The pressure at which In2PTe (Imma) reaches a desired lattice parameter b

At which pressure does the lattice parameter b of In2PTe (Imma) reach 6.89 Å, within 0.01 Å? Calculations with LDA in CP2K 2026.2 answer this. Each candidate setting must come from this list: 0, 2, 4, 6 and 8 GPa.

At 0 GPa, the calculation returns 7.03 Å. So far the result is too high, and physics points the way: pressure usually shortens the lattice parameters. The search therefore tries 2 GPa and obtains 6.98 Å. A linear estimate places the target around 5.6 GPa. We take the nearest setting, 6 GPa, and obtain 6.90 Å. The value falls inside the tolerance around the target, which ends the search after three runs.

The table below lists every run described above, in the order we carried them out.

```
pressure (GPa)	b (Å)
0	7.03
2	6.98
6	6.90
```